## Determination of the strain along [100] under uniaxial stress at which CsPbI3 (I4/mcm) attains a target volume per atom

For CsPbI3 (I4/mcm), the strain along [100] under uniaxial stress giving a volume per atom of 47.47 Å³, with a tolerance of 0.02 Å³, was searched for. The calculations were carried out at the PBEsol level using GPAW. Only the settings 0, +1.2, +2.4 and +3.6 % can be used for the runs.

The first run, at 0 %, gave 47.07 Å³. A value that is too low has been obtained up to this point. Since stretching a crystal usually gives it more volume, the setting +1.2 % is selected next, and the result is 47.20 Å³. A straight line through the last two runs reaches the target at about +3.7 %. The nearest available setting, +3.6 %, was used next and gave 47.47 Å³. The target of 47.47 Å³ is thus met within the tolerance, and the search is ended after three runs.